## Selecting from films with (001) faces by electron affinity

The workflow calculates the electron affinity of 14 films with (001) faces, one at a time. It stops when a result lies within 0.20 eV of 1.77 eV. The calculations use PBE in CP2K 2026.2. The crystal structures were relaxed beforehand with PBEsol. Earlier calculations provide the starting data. The table lists the band gap for each candidate.

```
candidate          crystal structure                     film  band gap (eV)
NbNO(001)                     P2_1/c                    7.6 Å           1.67
CdSnO3(001)                     Pnma                    8.2 Å           0.67
MgTi2O5(001)                    Cmcm                   15.0 Å           2.19
YGaO3(001)                      C2/m                    6.0 Å           2.21
SiGeO4(001)                       C2                    6.3 Å           2.85
LiScTe4(001)                  P2_1/c                    7.0 Å           0.59
LaScO3(001)                     Pnma                    8.5 Å           3.62
Na3PS4(001)                        –   14 Å, S at the surface           2.44
Zn2Sn2SO5(001)                     –   12 Å, S at the surface           0.36
Zr5Si5Se4O16(001)                  –  13 Å, Se at the surface           0.43
Zr5Si5S4O16(001)                   –   13 Å, S at the surface           1.35
LaTaO4(001)                   P2_1/c                   11.5 Å           3.94
PdPtTe4(001)                  P2_1/c                    6.6 Å           0.25
MgZr2O5(001)                    Cmcm                    5.2 Å           3.57
```

Earlier results for films with (001) faces show that those with a larger band gap mostly have a smaller electron affinity. This guides the choice of candidates.

The first calculation is for Zr5Si5Se4O16(001). The electron affinity is 4.19 eV. Since the value is too high, the next crystal needs a larger band gap. Na3PS4(001) has a band gap of 2.44 eV. Its calculated value is 3.36 eV. This result is too high. The next candidate therefore has a larger band gap. It is LaTaO4(001), with a band gap of 3.94 eV. Its result is 1.65 eV. Its result matches the target of 1.77 eV within the tolerance. This crystal is the one sought.